Target: density of Ga7SbAs2P4 (R3m) at 4.53 g/cm³ ± 0.01 g/cm³. Variable: strain along [0001] under uniaxial stress. Method PBE, program VASP. Runs are available only at -1.5, -0.75, 0, +0.75 and +1.5 %.

Start at +0.75 %. Result: 4.56 g/cm³. The result is too high, and stretching a crystal usually lowers its density. That points to +1.5 %, which was run next and gives 4.53 g/cm³. +1.5 % gives 4.53 g/cm³, which meets the target of 4.53 g/cm³. Two runs in total.